Which of the crystals that contain strontium has the wanted c-axis phonon-limited hole mobility at 300 K

Among 13 crystals that contain strontium, which has a c-axis phonon-limited hole mobility at 300 K of 39 cm²/(V s)? We accept a deviation of 4 cm²/(V s). The c-axis phonon-limited hole mobility at 300 K comes from r2SCAN calculations in VASP, one candidate at a time. For the mobility, the bands were fitted to HSE06 in VASP, and the electron–phonon couplings come from a GGA in Quantum ESPRESSO.

The effective hole mass of every candidate is known from earlier calculations. The table lists them.

| candidate | hole mass (mₑ) |
|---|---|
| SrCa2Te3 (P-3m1) | 0.360 |
| Sr2CaTe3 (P-3m1) | 0.371 |
| SrCa2P2 (P-3m1) | 0.780 |
| SrAsH (R3m) | 0.291 |
| SrCa2As2 (P-3m1) | 0.608 |
| SrMg2Sb2 (P-3m1) | 0.260 |
| SrAl2C2 (P-3m1) | 0.458 |
| SrSbH (R3m) | 0.249 |
| SrMgTe2 (R-3m) | 0.345 |
| SrPH (R3m) | 0.352 |
| SrCa2Sb2 (P-3m1) | 0.499 |
| SrZn2N2 (P-3m1) | 0.282 |
| SrAg2Se2 (P-3m1) | 0.303 |

A guide for crystals that contain strontium: when the effective hole mass is larger, the c-axis phonon-limited hole mobility at 300 K is mostly lower. Earlier results show this. SrMgTe2 is tried first. Its c-axis phonon-limited hole mobility at 300 K is 90 cm²/(V s). The result exceeds the target, so a larger effective hole mass is needed. SrCa2Sb2 has 0.499 mₑ and gives 75 cm²/(V s). Since the value is too high, the next candidate has a larger effective hole mass. That is SrCa2As2, with 0.608 mₑ. Its result is 40 cm²/(V s). This crystal fits. No further candidate is needed.